This section searches 10 crystals that contain sulfur for one with an effective hole mass of 2.701 mₑ. A deviation of 0.070 mₑ is allowed. Each candidate is calculated separately with PBE in SIESTA 5.4.2. Earlier calculations provide the band gap of all candidates. These values are listed below.

```
candidate    structure  band gap (eV)
Sc3BePS4         P-43m            1.3
Si2GeSn3S12         P1            1.5
SrS          rock salt            2.6
Mg2SeS              Cm            2.8
Mg2Hg2SeS3         R3m            0.8
Sr2SeSO6            Pm            3.5
AgHgAsS3            Cc            1.3
Pb3TeSeS            Cm            0.6
Zr3HfS8           Pmm2            0.8
Zn8Te5Se2S          Pm            0.6
```

Earlier results for crystals that contain sulfur show a trend. Those with a larger band gap mostly have a larger effective hole mass. We use this to guide the choice.

1. The search begins with Zn8Te5Se2S. Its effective hole mass is 0.195 mₑ.
2. This result is too low. So the next candidate should have a larger band gap. I chose Sr2SeSO6, with a band gap of 3.5 eV. It gives 2.721 mₑ.

The target of 2.701 mₑ is met within the tolerance. The search over crystals took two runs.